Finding the share of Se replaced by S that gives MgCd4HgSe6 (Cm) the wanted mean nearest-neighbour distance

The aim here is to find the share of Se replaced by S at which MgCd4HgSe6 (Cm) has a mean nearest-neighbour distance of 2.544 Å, within 0.004 Å. The calculations use SevenNet-0 in SevenNet. Runs exist for 0, 33.3, 50, 83.3 and 100 % and for no other settings.

The first run, at 50 %, gives 2.580 Å.

This is too high. A single run can't tell us which way to move, so the next run is at 33.3 %, giving 2.599 Å.

Drawing a straight line through the last two results puts the target near 82 %. The nearest setting we can use is 83.3 %, with a result of 2.551 Å.

Still short of the target, though moving the right way. Going on to 100 % gives 2.542 Å.

That counts as a match for the target, and the search ends here after four runs.

An interpolation between the runs puts the exact value of 2.544 Å at about 96.3 %.